This search examines 10 crystals that contain selenium for a minimum direct gap of 2.346 eV, with a tolerance of 0.030 eV. Each candidate is calculated individually with PBE, using FLEUR MaX-R8.1. All structures were first relaxed using PBEsol, and the present calculations were performed on these relaxed structures. As a basis for the selection, the table lists the previously known mean atomic mass of each candidate.

```
candidate   structure  mean atomic mass (u)
NaBiTeSe         P3m1                 109.6
Sr3GeSe4        Pm-3m                  81.4
Sr4SeS3         Pm-3m                  65.7
RbHfCu3Se4      P-43m                  85.6
Cd4Hg2SeS5       P3m1                  90.8
Zn4Te3Se        P-4m2                  90.4
In4SeS3            Pm                  79.3
LaCuSeO        P4/nmm                  74.4
Pb2SeS           P3m1                 131.4
NaAsTeSe          R3m                  76.1
```

For crystals that contain selenium, earlier results indicate that the minimum direct gap is mostly smaller where the mean atomic mass is higher. This trend is used to choose the next candidate. The first candidate is NaBiTeSe, with a calculated minimum direct gap of 0.846 eV. This is too low, so a crystal with a lower mean atomic mass is taken next. The choice is Sr4SeS3, with a mean atomic mass of 65.7 u, and it gives 2.356 eV. This crystal therefore meets the target of 2.346 eV, and the search concludes after two runs.